Target: a band gap of 0.798 eV (tolerance 0.010 eV) for Zn2TeSe (P3m1), to be reached by adjusting the pressure. Method PW91, code SIESTA 5.4.2. Calculations are limited to 0, 2, 4, 6 and 8 GPa.

The search begins at 8 GPa, which gives 0.886 eV.

The value from the first run, taken at a range limit, exceeds the target. The search continues on the one open side with 4 GPa, which gives 0.796 eV.

This is within the tolerance, and the search ends after two runs.